**Biaxial strain in the (001) plane as a means of setting the minimum direct gap of TiSi2O6 (C222)**

We determine the biaxial strain in the (001) plane at which the minimum direct gap of TiSi2O6 (C222) reaches 4.198 eV to within 0.005 eV, using LDA calculations performed with CP2K. The available runs are restricted to settings of 0, +1, +2 and +3 %.

The first run, at 0 %, gives 4.306 eV.

A result that is too high at the outermost setting leaves only one direction open. The subsequent run therefore used +2 %, for which the value was 4.255 eV.

The result approached the target without attaining it, and the next setting, +3 %, lies further on. It returns 4.200 eV.

This falls within the tolerance, and the search is accordingly concluded.